To find the biaxial strain in the (0001) plane at which the density of SiC (P6_3mc) is 3.177 g/cm³, within 0.006 g/cm³, I ran a series of calculations with LDA in VASP. Runs are possible only at 0, +0.75, +1.5 and +2.25 %, so that is the set of settings to choose from.

My starting point was 0 %, and the result there was 3.259 g/cm³. The value so far was too high, and since stretching a crystal usually lowers its density, the next setting had to lie on the side that corrects this. I chose +1.5 %, which gave 3.173 g/cm³. Since this lies within the tolerance, the search was complete after two runs. An interpolation between the runs puts exactly 3.177 g/cm³ at around +1.430 %.